At which pressure does the minimum direct gap of K2SrH2Br2 (P4/mmm) come to 2.65 eV, within 0.02 eV? Calculations with PBEsol+D3 in GPAW answer this. The available settings are limited to 0, 2, 4 and 8 GPa, and no runs are possible between or beyond them.

Starting at 0 GPa, the calculation gives 2.77 eV. The starting setting sat at the edge of what is available, and the value it produced is too high. That leaves only settings on one side. Running 4 GPa next gives 2.56 eV. A straight line through the last two runs reaches the target at about 2.3 GPa. The nearest available setting is 2 GPa, which gives 2.66 eV. The run at 2 GPa, with 2.66 eV, meets the target of 2.65 eV. This took three runs in total.